Among 8 crystals that contain ruthenium, the one with a Debye temperature of 412.70 K, within 7.00 K, is sought. The Debye temperature is calculated for one candidate at a time with HSE06 in the unnamed plane-wave code. The volume per atom of each candidate, known from earlier calculations, is listed in the following table.

```
candidate	structure	volume per atom (Å³)
AlRu3W2	P4/mmm	14.076
NbRuGe	P-6m2	15.132
Al3Rh2Ru	P4/mmm	13.084
In2Ru	P4/mmm	20.899
Al4Co2CuRu	I4/mmm	12.117
Al3Ni2Ru	P4/mmm	12.291
NbRuMo2	P4/mmm	15.407
Al2Ru3Mo3	R32	14.239
```

Candidates were chosen with reference to earlier results for crystals that contain ruthenium, which show that a larger volume per atom mostly goes with a lower Debye temperature.

Starting with Al2Ru3Mo3, a value of 450.49 K is obtained.

A crystal with a larger volume per atom is required because the result lies above the target. NbRuMo2, with a volume per atom of 15.407 Å³, is calculated next and gives 415.34 K.

This crystal is thus the one sought, and no further candidates were calculated. In total, two runs were made.